The search concerns 14 crystals of the Cu3Au type, and the goal is a shear modulus of 31.27 GPa, within 4.00 GPa. With PET-OMat-S in UPET, the candidates are calculated one at a time.

Earlier calculations give the volume per atom of each candidate, as listed in the following table.

```
candidate  volume per atom (Å³)
CuAu3                    16.476
Co3Ru                    11.524
TiCo3                    11.410
Pd3Ge                    15.184
Co3Mo                    11.483
LiAl3                    16.254
FeAg3                    16.726
Pd3Ru                    14.872
TaCo3                    12.012
FePd3                    14.691
Fe3Ag                    13.401
CuAg3                    16.376
MnPt3                    15.091
Co3W                     11.574
```

For crystals of the Cu3Au type, earlier results link a larger volume per atom to a lower shear modulus in most cases. The choice of the next candidate follows this rule. For Co3W, the first candidate, the calculation gives 128.36 GPa. The result lies above the target. The next candidate therefore has a larger volume per atom, namely FeAg3 at 16.726 Å³, and gives 15.56 GPa. The linear estimate from the last two results is a volume per atom of about 16.008 Å³. Closest to this among those left is LiAl3 at 16.254 Å³, giving 31.34 GPa. Since this falls within the tolerance, the search is complete and this crystal is the answer.